We sought, among 11 crystals of four elements, a crystal with an effective electron mass of 0.28 mₑ to within 0.04 mₑ. Candidates were calculated one after another with PBE using CP2K.

The minimum direct gap of each candidate, known from earlier calculations, is listed in the following table.

```
candidate           minimum direct gap (eV)
ScGa2InO6 (P-3m1)                     2.022
CaZnPI (R3m)                          1.668
AlGa3In2P6 (Cm)                       0.952
CaTi2PbO6 (Imm2)                      2.216
Sr3Ti2SnO9 (P-3m1)                    2.600
ScInCdO4 (R3m)                        1.203
ZnCdGe2O6 (R3)                        1.759
CaMgTi2O6 (Imm2)                      2.335
Sr2ZrHfO6 (C2/m)                      3.820
MgSnB2O6 (R-3)                        3.631
Sr2HfSnO6 (C2/m)                      3.839
```

Earlier results establish a tendency within crystals of four elements: those with a larger minimum direct gap mostly have a larger effective electron mass. The candidates were chosen with this in mind.

The calculation for MgSnB2O6, taken first, gives 0.68 mₑ. As the result exceeds the target, we turned to a crystal with a smaller minimum direct gap, namely Sr3Ti2SnO9 (2.600 eV), which yields 1.18 mₑ. The outcome for Sr3Ti2SnO9 does not follow the rule of thumb, suggesting that the minimum direct gap accounts for only part of the variation. To lower the result, we selected a crystal with a smaller minimum direct gap: AlGa3In2P6, at 0.952 eV. Its calculation yields 0.12 mₑ. Linear estimation from the two most recent results points to a minimum direct gap of about 1.201 eV. Among the remaining crystals, ScInCdO4, with 1.203 eV, is closest and gave 0.26 mₑ. The result lies within the tolerance, and this crystal is therefore the one sought.